## A beginner's guide to choosing among crystals of three elements by mean nearest-neighbour distance

The task is to pick, from 12 crystals of three elements, the one whose mean nearest-neighbour distance is 3.209 Å within 0.040 Å. We work through the candidates one by one, using PBEsol in VASP.

The table below gives the mean atomic mass of each candidate, which we know beforehand.

```
candidate,structure,mean atomic mass (u)
Sc3Se3N,P-62m,55.11
ZnAl6Hg,P4/mmm,53.48
Al4CuPt,Cmme,61.09
Sc2GaN3,P-3m1,33.61
K4CdBi2,R-3m,98.11
TaMn2B6,P6/mmm,39.52
TaGaO4,C2/m,52.44
TaPt2Mo,Pmm2,166.77
Nb3NiSi4,Pm,56.22
GaAlN2,Pmmn,31.18
Si7Ge2Pb,R3m,54.91
Si3SnC4,Pmm2,31.38
```

When we look at earlier results for crystals of three elements, a higher mean atomic mass tends to go with a larger mean nearest-neighbour distance. That gives us a sensible way to choose.

1. Starting with ZnAl6Hg, we get a mean nearest-neighbour distance of 2.823 Å.
2. Since the value falls short, we look for a higher mean atomic mass. K4CdBi2 has 98.11 u, and its result is 3.233 Å.

This crystal matches the target closely enough, and the search is complete.